The target is a minimum optical phonon frequency of 62.63 cm⁻¹, within 4.00 cm⁻¹. There are 11 crystals of space group P3m1 that contain phosphorus to choose from. Candidates are calculated one by one, using PBE+D3 in CP2K. For each candidate, the mean nearest-neighbour distance has already been calculated. The values are collected below.

```
candidate  mean nearest-neighbour distance (Å)
AlB2AsP2                                2.0350
GaInP2                                  2.4265
InBPN                                   1.8252
SiPbP2                                  2.3606
In3AsP2                                 2.5853
AlTlAsP                                 2.5070
GaAlP2                                  2.3727
Al2GaP3                                 2.3706
AlIn3As3P                               2.5496
Al3As2P                                 2.4187
Al3AsP2                                 2.3872
```

For crystals of space group P3m1 that contain phosphorus, earlier results link two properties. When the mean nearest-neighbour distance is larger, the minimum optical phonon frequency is mostly lower. The search follows this trend.

First comes In3AsP2. Its result is 40.20 cm⁻¹.

The value falls short. So the search moves to a smaller mean nearest-neighbour distance. Next is GaInP2, with 2.4265 Å. It yields 24.26 cm⁻¹.

This step went the wrong way. GaInP2 was chosen for its mean nearest-neighbour distance, but the result moved away. The mean nearest-neighbour distance alone does not decide. The search continues. Since the value lies below the target, we choose AlB2AsP2, a crystal with a smaller mean nearest-neighbour distance (2.0350 Å). It returns 105.05 cm⁻¹.

That is too high. So the next crystal should have a larger mean nearest-neighbour distance. The choice is SiPbP2, with a mean nearest-neighbour distance of 2.3606 Å. It gives 60.71 cm⁻¹.

The search ends here. This crystal is the one sought.